The density of states near the Fermi level of 13 crystals that contain titanium is calculated one by one with TM (VASP 6.6.1) until one reaches 1.26 states/eV per atom within 0.04 states/eV per atom. Relaxation was done separately, with r2SCAN.

Mean atomic mass is available for every candidate:

```
candidate     structure  mean atomic mass (u)
Ti4W5             P-3m1                   123
Ti2VMoN2           Imm2                    45
TiSi               Pnma                    38
ZrTiGe            P-62m                    71
Ti2RuMoN2          Imm2                    53
Ti4CN3             Cmmm                    31
TiVN2              R-3m                    32
TiAlN2             R-3m                    26
Ti3Al2Ni2Cu3       Amm2                    51
TiMo             P4/nmm                    72
TiVGe             P-62m                    57
Ti2Pd            I4/mmm                    67
Ti2NbMoN2          Imm2                    52
```

Among crystals that contain titanium, those with a higher mean atomic mass have mostly had a higher density of states near the Fermi level in earlier results, so the search uses mean atomic mass as a guide.

Start with TiSi: 0.29 states/eV per atom. Below target, so higher mean atomic mass next: Ti4W5, mean atomic mass 123 u, gives 1.25 states/eV per atom. This is the crystal sought. Search closed.